Finding a desired density among crystals of space group C2/m that contain nitrogen

We look among 15 crystals of space group C2/m that contain nitrogen for one with a density of 6.39 g/cm³, within 0.30 g/cm³. The density is calculated for one candidate at a time, with SevenNet-0 in SevenNet 0.13.0.

The table lists the mean atomic mass of each candidate, which is already known.

| candidate | mean atomic mass (u) |
|---|---|
| HfNb5N6 | 60.59 |
| Zr3HfN4 | 63.52 |
| Sc5GaN6 | 31.55 |
| Hf4CN3 | 96.00 |
| YSc2In2N5 | 47.85 |
| GaInN2 | 53.14 |
| Ti2NbN3 | 38.44 |
| ZrHf5N6 | 88.98 |
| Y6ScAlN8 | 44.84 |
| Zr2Hf3N5 | 78.80 |
| Ti6CN5 | 30.77 |
| Zr4Hf2C3N3 | 66.66 |
| YAl2InN4 | 39.21 |
| Zr2HfN3 | 67.16 |
| Zr2CN | 52.12 |

This trend holds for crystals of space group C2/m that contain nitrogen in earlier results: a higher mean atomic mass mostly means a higher density. It guides the next choice.

A first calculation, for Sc5GaN6, gives 4.69 g/cm³.

Below the target, the search moves to a higher mean atomic mass and takes Y6ScAlN8 (44.84 u). This gives 5.46 g/cm³.

A straight line through the last two results puts the target at a mean atomic mass of about 60.89 u. Of the remaining candidates, HfNb5N6 comes nearest, at 60.59 u. It gives 9.06 g/cm³.

A linear estimate from the last two results points to a mean atomic mass near 48.91 u. The closest remaining candidate is YSc2In2N5 (47.85 u). Its result is 6.21 g/cm³.

This crystal matches the target of 6.39 g/cm³. No further candidates are needed.